Among 11 crystals of three elements, which one has a formation energy of -0.8002 eV/atom to within 0.0600 eV/atom? We calculate the formation energy with SCAN+rVV10 in VASP, taking one candidate at a time. Earlier calculations provide the volume per atom of every candidate. These values are collected in the following table.

```
candidate  structure  volume per atom (Å³)
Sb2Te2Se3       C2/m                  32.7
CdPbAs2        I-42d                  29.3
Ge2SeS          R-3m                  20.6
CdSnAs2        I-42d                  28.0
Ga3InAs4       P-43m                  23.9
GaPd5P        P4/mmm                  14.5
HgPtS2          P3m1                  23.0
CaHfN2      I4_1/amd                  12.7
FeCo2Ni         P2/m                  10.8
Al2CO           R-3m                   9.8
NbAl5Ir2      I4/mmm                  14.6
```

Earlier results for crystals of three elements show that those with a larger volume per atom mostly have a higher formation energy. We use this to guide the choice among the candidates.

1. Our first calculation is for Al2CO, and the result is -1.5196 eV/atom.
2. To raise the value, the next candidate is Ge2SeS, with a larger volume per atom, namely 20.6 Å³. Its result is -0.2157 eV/atom.
3. From a straight line through the two latest results, the target should be near a volume per atom of 15.8 Å³. The nearest candidate left is NbAl5Ir2, at 14.6 Å³, with a result of -0.8116 eV/atom.

Since the result falls within the tolerance, the search ends with this crystal.